Locating a crystal with a given density among crystals of space group I4_1/amd that contain oxygen

In this exercise, the density of 8 crystals of space group I4_1/amd that contain oxygen is calculated one candidate at a time, using r2SCAN in VASP 6.6.1, until one comes within 0.10 g/cm³ of 9.20 g/cm³.

The following table gives the known mean atomic mass for each candidate.

| candidate | mean atomic mass (u) |
|---|---|
| YAsO4 | 37.97 |
| Cu2PbO2 | 73.26 |
| CaO2 | 24.03 |
| HfGeO4 | 52.52 |
| AuO2 | 76.32 |
| HfSnO4 | 60.20 |
| HfSiO4 | 45.10 |
| CaZnO2 | 34.36 |

To guide the choice, we rely on earlier results for crystals of space group I4_1/amd that contain oxygen: where the mean atomic mass is higher, the density is mostly higher as well. For HfGeO4, the first candidate, the calculated density is 7.57 g/cm³. The result is below the target, so we move to a crystal with a higher mean atomic mass. We choose HfSnO4 (60.20 u), which gives 7.75 g/cm³. This is too low, so the next candidate should have a higher mean atomic mass: Cu2PbO2, with 73.26 u. It gives 8.10 g/cm³. The value lies below the target, and the next choice is therefore AuO2, with a higher mean atomic mass of 76.32 u. Its result is 9.26 g/cm³. The target of 9.20 g/cm³ is met within the tolerance, so this is the crystal we wanted.